At which biaxial strain in the (0001) plane does the minimum direct gap of Li2TaNbO6 (R-3) reach 3.037 eV, within 0.010 eV? Calculations with PBE in CP2K answer this. Runs can only be done at -1.5, 0, +1.5 and +3 %. Nothing in between is available.

The search begins at 0 %, with a result of 2.993 eV. This is too low, and a single run does not show which way to go. A second run at −1.5 % gives 3.037 eV. This lies within the tolerance, and the search ends.